The strain along [001] under uniaxial stress at which the volume per atom of ZrAl (P4/mmm) reaches 19.30 Å³, within 0.01 Å³, was determined by calculations with r2SCAN in GPAW 26.7.0. The settings at which runs are possible are limited to -1.6, -0.8, 0, +0.8 and +1.6 %.

The search was started at 0 %, where 19.20 Å³ was obtained.

So far the value is too low. The next setting, +0.8 %, was picked on the side indicated by the fact that stretching a crystal usually gives it more volume, and it gave 19.25 Å³.

A straight line through the last two runs reaches the target at about +1.60 %. The nearest available setting, +1.6 %, was run next and gave 19.30 Å³.

This lies within the tolerance, and the search was stopped after three runs.

The runs referred to above are summarised in the following table, in the order in which they were performed.

```
strain (%)  volume per atom (Å³)
0                          19.20
0.8                        19.25
1.6                        19.30
```